Among 15 crystals that contain tin, which one has a volume per atom of 26.283 Å³ (within 0.600 Å³)? We compute candidates singly with MACE-MPA-0 in MACE. The candidates and their known mean atomic masses:

| candidate | structure | mean atomic mass (u) |
|---|---|---|
| Mg2TiSnO6 | P4/mmm | 31 |
| BaHfTiSnO6 | F-43m | 58 |
| SiSn5C6 | P31m | 58 |
| SnPbO2 | R3m | 89 |
| Si5Ge3Sn2 | Cm | 60 |
| PbSnS2 | Pmc2_1 | 98 |
| LaSn2PbO6 | R32 | 68 |
| TiGeSn2O8 | P-1 | 40 |
| LiAgSn | P6_3/mmc | 78 |
| CuAu2Sn3 | C2/m | 136 |
| Ti2GeSnO8 | Cmm2 | 35 |
| Si3Ge3Sn2 | P3m1 | 67 |
| Mn3Co3Sn2 | P-4m2 | 72 |
| GeSn3Se4 | I4/mmm | 93 |
| BaSnO3 | R32 | 61 |

Earlier results on crystals that contain tin guide the search. In that group, crystals whose mean atomic mass is higher mostly have a larger volume per atom. We start with SiSn5C6, which gives 15.306 Å³. We need a higher mean atomic mass and take PbSnS2, with 98 u. It returns 26.805 Å³. That matches the target 26.283 Å³ within the tolerance, and the search stops at this crystal after two runs.